**Finding the thickness of a film with (110) faces that gives WSiGe (I4mm) the wanted surface energy**

I want to find the thickness of a film with (110) faces at which WSiGe (I4mm) has a surface energy of 1.76 J/m², to within 0.01 J/m². The runs use PET-MAD-S 1.6 in UPET 0.3.1. The calculations can be set up at 4.6, 6.9, 9.2 and 11.5 Å, and at no other settings.

First run: at 11.5 Å, the value is 1.74 J/m². The value from the first run, taken at an end of the range, was too low. The settings left to try all lie on the same side of it. Of these, 6.9 Å is next, with a result of 1.81 J/m². With the target between the runs at 6.9 Å and 11.5 Å, the next one is at 9.2 Å, giving 1.76 J/m². This meets the target of 1.76 J/m² within the tolerance, which ends the search.

The table below lists all runs described above, in the order in which they were made.

| thickness (Å) | surface energy (J/m²) |
|---|---|
| 11.5 | 1.74 |
| 6.9 | 1.81 |
| 9.2 | 1.76 |